## Crystals with the zinc-blende structure: looking for a suitable effective hole mass

Here is the search for an effective hole mass of 0.187 mₑ, within 0.009 mₑ, among 8 crystals with the zinc-blende structure. The effective hole mass was calculated for one candidate at a time, with LDA in PySCF. The structures had already been relaxed with PBEsol before any of these calculations. For each candidate, the minimum direct gap is known from earlier work, and I've listed it below.

\begin{tabular}{lr}
\hline
candidate & minimum direct gap (eV) \\
\hline
GaP & 1.60 \\
BN & 8.72 \\
InP & 0.41 \\
GaN & 1.73 \\
AlP & 3.06 \\
CdTe & 0.61 \\
BAs & 3.34 \\
BP & 3.44 \\
\hline
\end{tabular}

For crystals with the zinc-blende structure, previous results suggest that where the minimum direct gap is larger, the effective hole mass is mostly larger too. I let that guide the search.

For BAs, the first candidate, the effective hole mass came out as 0.239 mₑ.

That is too high, so the next candidate had a smaller minimum direct gap: AlP, at 3.06 eV. It gave 0.335 mₑ.

AlP went the wrong way, contrary to the rule of thumb, which shows that the minimum direct gap is not the whole story. With the result too high, I turned to InP, which has a smaller minimum direct gap (0.41 eV), and obtained 0.086 mₑ.

Drawing a straight line through the two latest results gives about 1.48 eV for the minimum direct gap. GaP, at 1.60 eV, is the nearest of the remaining crystals, and its result was 0.191 mₑ.

So this is the crystal in question, and the search ended after four runs.